The question here is which strain along [100] under uniaxial stress brings the mean nearest-neighbour distance of SrCaMn2Bi4 (P4mm) to 3.034 Å within 0.001 Å, and we address it with PBEsol in SIESTA 5.4.2. Runs were possible at -2.4, -1.2, 0, +1.2 and +2.4 % and at no other settings, which limits the question to these points.

At 0 %, the initial run gives 3.050 Å. The value so far was too high. Because stretching a crystal usually moves its atoms apart, the next run used −1.2 %, which gave 3.041 Å. Following a linear estimate of about −2.1 % from the last two runs, we take the closest available setting, −2.4 %, which gives 3.034 Å. The result falls within the tolerance, which ends the search after three runs.

The following table summarizes each of the runs described above, listed in the order they were made.

```
strain (%),mean nearest-neighbour distance (Å)
0,3.050
-1.2,3.041
-2.4,3.034
```